### Screening crystals that contain germanium for a chosen Young's modulus

Goal: among 10 crystals that contain germanium, find one whose Young's modulus is 252 GPa within 9 GPa. Calculations use r2SCAN in the unnamed plane-wave code, one crystal at a time. We already have the volume per atom of every candidate from earlier calculations. The table shows them.

| candidate | structure | volume per atom (Å³) |
|---|---|---|
| Sr2HfGeO6 | Fm-3m | 12.3 |
| TiTaGe2 | R-3m | 17.5 |
| VMoSiGe3 | Cm | 14.3 |
| MgGeN2 | P3m1 | 11.9 |
| Fe6Ge2C | P-62m | 11.1 |
| Si3Ge5 | P-43m | 21.7 |
| GeSe | R3m | 23.7 |
| Si7Ge | P-43m | 20.4 |
| ZrGeO4 | I4_1/a | 10.5 |
| Ac2ZnGe | Heusler | 29.6 |

We use a trend from earlier results for crystals that contain germanium: where the volume per atom is larger, the Young's modulus is mostly lower.

We calculate TiTaGe2 first and get 157 GPa.

The value is below the target. We move to a smaller volume per atom and try ZrGeO4 (10.5 Å³), which gives 257 GPa.

This is the crystal we wanted. We stop here.